### Worked solution: matching the strain normal to the plane of NbO (Pm-3m) by choice of biaxial strain in the (001) plane

Question: for which biaxial strain in the (001) plane is the strain normal to the plane of NbO (Pm-3m) equal to −0.54 %, within 0.10 %? I settle it with calculations at the MACE-MPA-0 level in MACE. I can only carry out calculations at -2, -1, +1 and +2 % and at no other setting.

My first calculation is at −2 %, and the result is 1.28 %. With the value too high, I use the fact that a crystal that is stretched in a plane usually gets thinner across it and pick +1 % next. This gives −0.60 %. This satisfies the tolerance, so no further run is needed. Interpolating between the runs, I would expect exactly −0.54 % at about +0.90 %.